This section reports on a search among 9 crystals that contain scandium for one with a band gap of 0.807 eV, with a tolerance of 0.100 eV. Each candidate is calculated in turn with PBEsol in SIESTA 5.4.2. The table below records the formation energy of the candidates, taken from earlier calculations.

| candidate | formation energy (eV/atom) |
|---|---|
| ScCoTe (P-43m) | -0.199 |
| Sr2ScNbO6 (P4/mmm) | -3.308 |
| Sc2AlInN4 (C2/m) | -1.496 |
| LaScTa2O8 (Cm) | -3.388 |
| KScNb2O6 (I-42m) | -2.733 |
| ScCuSi (P-62m) | -0.732 |
| ScGaIn2N4 (I-4m2) | -0.627 |
| ScWO4 (Cmmm) | -2.788 |
| KScZr2O6 (Amm2) | -3.280 |

For crystals that contain scandium, a higher formation energy has mostly been accompanied by a smaller band gap in earlier results. This relation is used to direct the search.

1. The search started from Sc2AlInN4, for which the calculated band gap is 1.551 eV.
2. The last result is too high, so a crystal with a higher formation energy was taken next: ScGaIn2N4, with a formation energy of -0.627 eV/atom. It gave 0.000 eV.
3. A linear estimate from the last two results suggests a formation energy of roughly -1.079 eV/atom. The closest remaining candidate is ScCuSi, with -0.732 eV/atom, whose calculation yielded 0.000 eV.

The search has concluded without a match. On the basis of the results so far and the rule that guided the search, the wanted crystal should have a formation energy between -1.496 eV/atom and -0.732 eV/atom, but none of the untried candidates falls in that interval. The closest result was that of Sc2AlInN4, at 1.551 eV.